### Setting the pressure to match a wanted effective electron mass for B2PN (Pmm2)

This search looks for the pressure that brings the effective electron mass of B2PN (Pmm2) to 0.801 mₑ within 0.010 mₑ, using Quantum ESPRESSO with rev-vdW-DF2. Only the following settings are available for runs: 0, 0.5, 1 and 1.5 GPa.

To begin, we calculate at 0 GPa. The result is 0.650 mₑ. With the first run at the end of the range already too low, every remaining candidate lies on one side. The workflow picks 0.5 GPa and obtains 0.719 mₑ.

A linear estimate from the last two runs suggests 1.09 GPa. The nearest setting on offer is 1 GPa, and it gives 0.798 mₑ. The result falls within the tolerance, which completes the search.